## Searching among crystals that contain indium for a chosen mean nearest-neighbour distance

Among 10 crystals that contain indium, we look for one whose mean nearest-neighbour distance is 2.478 Å, to within 0.020 Å. Each candidate is calculated separately with SevenNet-l3i5+D3(BJ), using SevenNet.

Each candidate comes with a known mean atomic mass, listed here.

```
candidate           mean atomic mass (u)
Zn3In2O6 (P3m1)                       47
GaInAsP (Pmn2_1)                      73
AlInO3 (C2/m)                         38
Al5InN6 (R3)                          28
In2S3 (R-3m)                          65
InAgSi2O6 (I-42m)                     37
AlGa2In3Se4S2 (Cm)                    74
MgGaInO4 (R3m)                        39
Ga2InN3 (P6_3mc)                      49
GaIn3N4 (P-43m)                       59
```

The choice is guided by what earlier results show for crystals that contain indium. Within this group, a higher mean atomic mass mostly comes with a larger mean nearest-neighbour distance.

We start the search with GaIn3N4 and obtain 2.053 Å. This is too low, so we turn to a crystal with a higher mean atomic mass: AlGa2In3Se4S2, whose mean atomic mass is 74 u. It gives 2.487 Å. That matches the target of 2.478 Å, so this is the crystal we wanted, and the search is complete after two runs.